Worked solution: matching the minimum direct gap of SiGeO4 (Imm2) by choice of pressure

The task is to find the pressure that brings the minimum direct gap of SiGeO4 (Imm2) to 4.074 eV within 0.004 eV. I use PBE in VASP 6.6.1 for each run. I can only carry out calculations at 0, 2.5, 5 and 7.5 GPa and at no other setting.

Starting at 7.5 GPa, I get 4.083 eV.

Starting from the extreme setting gave a value that is too high, so I move inward to 2.5 GPa. The result is 4.071 eV. I am now within the tolerance of the target and stop after two runs.